### Volume per atom of SnSiO4 (Cmmm) as a function of strain along [100] under uniaxial stress

We look for the strain along [100] under uniaxial stress at which SnSiO4 (Cmmm) has a volume per atom of 9.731 Å³. A deviation of up to 0.005 Å³ is accepted. Each run is an LDA calculation with Quantum ESPRESSO 7.5. Runs are only possible at -1, -0.5, 0, +0.5 and +1 %.

The search begins at 0 %, with a result of 9.706 Å³. So far the result is too low. From physics, stretching a crystal usually gives it more volume. The next setting is chosen on the side this points to. +1 % gives 9.758 Å³. Drawing a straight line through the last two results gives about +0.48 %. The next run is at +0.5 %, the nearest option. The result is 9.731 Å³. The result falls within the tolerance. The search is done, with three runs in total.

Below is a record of each run. The first row is the first run made.

| strain (%) | volume per atom (Å³) |
|---|---|
| 0 | 9.706 |
| 1 | 9.758 |
| 0.5 | 9.731 |